The task is to find, among 8 crystals of space group I-4m2, one with a band gap of 2.5 eV ± 0.1 eV. Candidates are calculated one after another with PBEsol in Quantum ESPRESSO 7.5.

For each candidate, the table lists the mean nearest-neighbour distance obtained in earlier calculations.

<table>
<tr><th>candidate</th><th>mean nearest-neighbour distance (Å)</th></tr>
<tr><td>Zr2SiPbO8</td><td>1.880</td></tr>
<tr><td>Y2MoGeS8</td><td>2.295</td></tr>
<tr><td>Al7SbAs6</td><td>2.479</td></tr>
<tr><td>Mg5TeSe4</td><td>2.598</td></tr>
<tr><td>Al2CuAsTe2</td><td>2.511</td></tr>
<tr><td>Hg5SeS4</td><td>2.561</td></tr>
<tr><td>YNbO4</td><td>2.007</td></tr>
<tr><td>Sc2Al4GaBN8</td><td>1.839</td></tr>
</table>

The choice of candidates is guided by a trend seen in earlier results for crystals of space group I-4m2: where the mean nearest-neighbour distance is larger, the band gap is mostly smaller.

1. The first run is for Al7SbAs6 and gives 1.0 eV.
2. The result lies below the target, which points to a smaller mean nearest-neighbour distance. The next candidate is Zr2SiPbO8, with 1.880 Å, and it gives 2.2 eV.
3. Since the value is too low, the next crystal should have a smaller mean nearest-neighbour distance. The choice is Sc2Al4GaBN8, at 1.839 Å, and it yields 2.5 eV.

Sc2Al4GaBN8 meets the target of 2.5 eV with 2.5 eV, after three runs.